This workflow searches 13 crystals of three elements for one whose minimum direct gap equals 3.39 eV to within 0.20 eV, calculating candidates one after another with AM05 in SIESTA. Each candidate's formation energy has been calculated before, and the table below summarizes these results.

| candidate | formation energy (eV/atom) |
|---|---|
| LiHS (Pcca) | -0.783 |
| Sr4IBr7 (Cm) | -2.233 |
| ZrSiO4 (F-43m) | -2.916 |
| Cd6Se5S (P3m1) | -0.546 |
| Al4AsP3 (P-4m2) | -0.499 |
| LaAlO3 (I4/mcm) | -3.350 |
| TiSiO4 (I-4m2) | -2.818 |
| Zn6Se5S (P3m1) | -0.625 |
| Ga4As3P (Pmm2) | -0.353 |
| In5AsP4 (R3m) | -0.213 |
| Rb2NiTe2 (Immm) | -0.614 |
| MgPb2S3 (Immm) | -0.813 |
| Na2Cd3Te4 (P-43m) | -0.466 |

For crystals of three elements, a higher formation energy has mostly been found together with a smaller minimum direct gap in earlier results. The search uses this to decide which candidate to calculate next.

Beginning with Rb2NiTe2, the workflow obtains a minimum direct gap of 0.43 eV. Since the result lies below the target, a crystal with a lower formation energy is taken next: TiSiO4, at -2.818 eV/atom, which gives 2.37 eV. The result falls short of the target, so the search moves to LaAlO3, whose formation energy of -3.350 eV/atom is lower. It gives 3.59 eV. With this value the crystal meets the requirement, and no further candidates need to be calculated.